The aim is to find the biaxial strain in the (001) plane that brings the mean nearest-neighbour distance of Si7Ge (P-43m) to 2.3374 Å, to within 0.0020 Å. Each run is a calculation with Tersoff in LAMMPS. Calculations are available only at -3.6, -2.4, -1.2 and 0 %.

At -3.6 %, the first calculation gives 2.3323 Å. The value found up to this point is too low. Stretching a crystal usually moves its atoms apart, so the search moves to -2.4 %, where the result is 2.3407 Å. Since -3.6 % and -2.4 % are neighbouring settings whose results bracket the target of 2.3374 Å, and neither is within the tolerance, no setting fits. The best available is -2.4 %, giving 2.3407 Å. Joining the two results by a straight line suggests about -2.9 %.